**Search for a given electron affinity among films with (110) faces that contain nitrogen**

The aim is to identify, among 11 films with (110) faces that contain nitrogen, a crystal whose electron affinity is 2.502 eV within 0.100 eV. Calculations with HSE06 in VASP are performed on one candidate at a time. The calculations rest on crystal structures obtained beforehand by relaxation with r2SCAN. Previous calculations have established the band gap of each candidate, and these values are summarized in the table.

```
candidate,crystal structure,film,band gap (eV)
CuSi2N3(110),Cmc2_1,4.7 Å,4.2
Al7As5N2(110),–,"14 Å, N at the surface",0.6
AlN(110),zinc blende,15.5 Å,4.0
YScInN3(110),I4mm,9.4 Å,1.8
ScAlN2(110),P4/mmm,6.4 Å,2.3
ScN(110),zinc blende,10.3 Å,2.4
CuPN2(110),I-42d,9.3 Å,3.0
ScInN2(110),P4/mmm,9.1 Å,0.8
GaN(110),rock salt,13.4 Å,1.0
InN(110),zinc blende,14.1 Å,0.9
YN(110),rock salt,6.9 Å,1.7
```

The choice of candidates rests on earlier findings for films with (110) faces that contain nitrogen, according to which their band gaps and electron affinities mostly vary in opposite directions.

Starting with Al7As5N2(110), the calculated electron affinity amounts to 4.499 eV. The value lies above the target. The next candidate is therefore CuPN2(110), with a larger band gap of 3.0 eV, and its calculation yields 3.579 eV. As the result is too high, CuSi2N3(110) is chosen next, its band gap of 4.2 eV being larger. It produces 2.186 eV. The last two results, taken along a straight line, suggest a band gap near 3.9 eV. Among those not yet calculated, AlN(110) comes closest at 4.0 eV. Its result is 2.449 eV. Accordingly, this is the crystal sought, and no further candidates need to be examined.